To find the strain along [0001] under uniaxial stress at which the band gap of La2LuY3O9 (P3m1) comes to 3.843 eV within 0.007 eV, we ran PBEsol calculations in CP2K. Calculations could be set up at -3.6, -2.4, -1.2 and 0 % and at no other settings.

The first run, at 0 %, gave 3.981 eV. After the first run at the end of the range gave too high a value, the only settings left were on one side of it. We ran -2.4 % next. The result was 3.888 eV. Drawing a straight line through the last two results put the target near -3.6 %. The closest setting we could use was -3.6 %. It gave 3.842 eV. It lay within the tolerance, and the search stopped there.

The runs described above are collected in the following table, in the order they were made.

```json
[
  {"strain (%)": 0, "band gap (eV)": 3.981},
  {"strain (%)": -2.4, "band gap (eV)": 3.888},
  {"strain (%)": -3.6, "band gap (eV)": 3.842}
]
```